I ask at which biaxial strain in the (001) plane the mean nearest-neighbour distance of Al7Cu2Ru5 (P4/mmm) reaches 2.5703 Å, within 0.0010 Å, and answer this with PBEsol calculations in VASP. For this question I was limited to 0, +0.8, +1.6 and +2.4 %.

I start at 0 % and obtain 2.5530 Å. At this point my result was too low. It is known that stretching a crystal usually moves its atoms apart, so the next setting I chose was +1.6 %, and it yielded 2.5700 Å. This is close enough to 2.5703 Å to meet the tolerance, and I stopped there.